# The minimum direct gap of TlCl (rock salt) as a function of biaxial strain in the (110) plane: work so far

For TlCl (rock salt), the task is to tune the biaxial strain in the (110) plane until the minimum direct gap is 3.67 eV, within 0.01 eV. Each setting is calculated with DD-r2SCANH in VASP 6.6.1. The crystal structures were relaxed beforehand with PBEsol, a different method from the one used for these values. We can run the calculation at -2, -1, 0, +1 and +2 %, but not at settings between these values.

The first run, at 0 %, gives 3.63 eV.

The value is below the target. With only one point we cannot yet see the direction, so the next run was at +1 %, giving 3.67 eV.

This result is inside the tolerance, so the search is complete.